Locating the share of C replaced by B at which VWC2 (Pmm2) attains a target lattice parameter c

The target is a lattice parameter c of 4.971 Å ± 0.002 Å for VWC2 (Pmm2). The share of C replaced by B is varied and each setting is evaluated with r2SCAN in VASP. Calculations are available only at the following settings: 0, 6.25, 12.5 and 25 %.

The search starts at 25 %, giving 5.003 Å. With the first result, obtained at the end of the range, exceeding the target, the remaining candidates all lie on one side. 12.5 % follows and yields 4.988 Å.

The target is not yet reached, though the direction is correct. At 6.25 % the result is 4.983 Å. The last step moved toward the target but not far enough. The next run, at 0 %, gives 4.972 Å. This meets the target of 4.971 Å within tolerance, and the search stops.